Task: find which of 11 crystals that contain scandium has a density of 6.39 g/cm³ within 0.10 g/cm³, calculating the density with SevenNet-l3i5 in SevenNet for one candidate at a time.

Candidates with their known mean atomic mass:

| candidate | structure | mean atomic mass (u) |
|---|---|---|
| ScZr3Hf4Si4Ge4 | Cm | 89.72 |
| Sc3AlN4 | C2/m | 27.23 |
| ScCoTe | P-43m | 77.16 |
| Sc2AlIn3N6 | Fmmm | 45.45 |
| Y6ScAlN8 | C2/m | 44.84 |
| ScAlGa2N4 | P-42m | 33.43 |
| ScAlO3 | R32 | 23.99 |
| Sc2TiAlO6 | P4/mmm | 26.08 |
| Y2Sc3AlN6 | P3m1 | 35.31 |
| Sc2TaNbO8 | P2 | 40.98 |
| La2ScAlO6 | R-3 | 44.58 |

Among crystals that contain scandium, a higher mean atomic mass has mostly gone with a higher density in earlier results, and the choice follows this.

The first candidate is ScAlGa2N4, with a density of 4.55 g/cm³. The result is too low. ScCoTe, with the higher mean atomic mass of 77.16 u, follows and gives 6.53 g/cm³. Above the target, so a lower mean atomic mass is needed: Sc2AlIn3N6, at 45.45 u, gives 6.33 g/cm³. This matches 6.39 g/cm³ within the tolerance, so this crystal is the one looked for.